Task: find the strain along [110] under uniaxial stress at which VAl3 (I4/mmm) has a maximum zone-centre phonon frequency without LO shift of 363.1 cm⁻¹, give or take 3.0 cm⁻¹. Each run uses MACE-MPA-0 in MACE. Calculations can be run at -2.4, -1.6, -0.8 and 0 %, and at no other setting.

At -2.4 %, the starting point, the value is 368.2 cm⁻¹. Starting at an extreme setting gave a value that was too high. Only one direction is now open. The next run uses -1.6 % and returns 355.5 cm⁻¹. Here no setting is good enough. The target, 363.1 cm⁻¹, lies between the results for -2.4 % and -1.6 %, which are neighbours. Both are outside the tolerance. Of the two, -2.4 % comes closest with 368.2 cm⁻¹. Interpolating linearly, the target would be reached at about -2.08 %.